Matching a target elastic constant C44 within crystals of four elements

10 crystals of four elements are candidates. Target elastic constant C44: 30.0 GPa, within 4.0 GPa. Each is calculated in turn with PET-OMat-S in UPET 0.3.1. From earlier calculations, the candidates have the following mean nearest-neighbour distances.

| candidate | structure | mean nearest-neighbour distance (Å) |
|---|---|---|
| Al2Ga2PN3 | P3m1 | 2.00 |
| MgCuPI | P4/mmm | 2.73 |
| AlIn2AsP2 | P3m1 | 2.52 |
| Ta2Nb3MoC6 | P3m1 | 2.22 |
| Hf2Sn2PI | P4mm | 2.87 |
| Co2NiCu4Ir | P4/mmm | 2.47 |
| Si2Ge2PbC5 | R3m | 1.96 |
| LaTiBi2O6 | R3 | 2.13 |
| AlIn6As2P5 | R3m | 2.56 |
| Al3NiCuRu | P3m1 | 2.53 |

In earlier results for crystals of four elements, the elastic constant C44 is mostly lower when the mean nearest-neighbour distance is larger. This is used to pick candidates.

1. The first candidate, Hf2Sn2PI, gives 23.7 GPa.
2. The result is too low, so AlIn6As2P5 follows, its mean nearest-neighbour distance smaller at 2.56 Å. Result 26.8 GPa.

This crystal lies within tolerance of the target, and the search is complete.